## Finding the biaxial strain in the (010) plane that gives Zr3Hf2N5 (C2/m) a target in-plane stress

At what biaxial strain in the (010) plane does the in-plane stress of Zr3Hf2N5 (C2/m) come to -6.0 GPa, within 1.0 GPa? To find out, we ran PET-OMat-S calculations in UPET 0.3.1 at several settings. The settings open to us are -2.4, -1.2, +1.2 and +2.4 %, and no runs are possible in between.

A first run at +2.4 % comes out at 10.0 GPa.

Our current value is too high. Physics points the way here: more stretching needs more tensile stress. Following that, we moved to -1.2 % and obtained -5.6 GPa. With that, the result sits within the tolerance of the target, and the search closes after two runs.